Which of these 10 crystals of space group P2_1/m that contain nitrogen has a band gap of 0.55 eV, within 0.09 eV? We'll check them one by one, using PBEsol in GPAW 26.7.0.

What we know going in is the mean atomic mass of every candidate:

```
candidate,mean atomic mass (u)
Si2CN4,18
HfSiGeN4,48
Zr2TiN3,45
Hf2VN3,75
YInN2,58
ZrSi2N4,29
GeSn2N4,52
BaCSNCl,46
Nb2Cr2CN,53
SiGeSnN4,39
```

Here is a useful trend. Among crystals of space group P2_1/m that contain nitrogen, when the mean atomic mass is higher, the band gap is mostly smaller. Earlier results show this. We follow it. First candidate: HfSiGeN4. Result: 2.16 eV. Above target. Next is Hf2VN3, whose mean atomic mass is higher, at 75 u. We get 0.00 eV. Below target. Next is Nb2Cr2CN, whose mean atomic mass is lower, at 53 u. We get 0.00 eV. The value is too low, so we move to a lower mean atomic mass. We take GeSn2N4 (52 u) and get 0.55 eV. That is close enough to 0.55 eV. We are done after four runs.